This page records a search for the biaxial strain in the (0001) plane that brings the minimum optical phonon frequency of LiTaO3 (R3c) to 138 cm⁻¹ (tolerance 1 cm⁻¹), using PBEsol as implemented in the unnamed plane-wave code. The setting may take the values -1.2, 0, +1.2 and +2.4 % and no others.

Starting at +2.4 %, the calculation returns 128 cm⁻¹.
With the first run at the outermost setting and its value too low, only settings on the opposite side are left to consider. The next run, at +1.2 %, gives 134 cm⁻¹.
According to a straight line through the last two values, the target should be met at roughly +0.4 %. The run at 0 %, the nearest setting available, gives 138 cm⁻¹.
The result is within the tolerance, so no further runs are needed. The search required three runs in total.